**Mean nearest-neighbour distance of NaCrSe2 (R-3m) as a function of strain along [1-100] under uniaxial stress**

Calculations with PBEsol in GPAW 26.7.0 were run to find the strain along [1-100] under uniaxial stress that brings the mean nearest-neighbour distance of NaCrSe2 (R-3m) to 2.6238 Å, within 0.0007 Å. Calculations can only be run at -1.5, -0.75, 0, +0.75 and +1.5 %.

The search begins at 0 %, which gives 2.6357 Å.

So far the value is too high. Since stretching a crystal usually moves its atoms apart, the next setting lies on the side that corrects this, and -0.75 % gives 2.6294 Å.

Drawing a straight line through the last two results puts the target near -1.42 %, so the next run is at -1.5 %. It gives 2.6235 Å.

The target of 2.6238 Å is met within the tolerance, and no further runs are needed.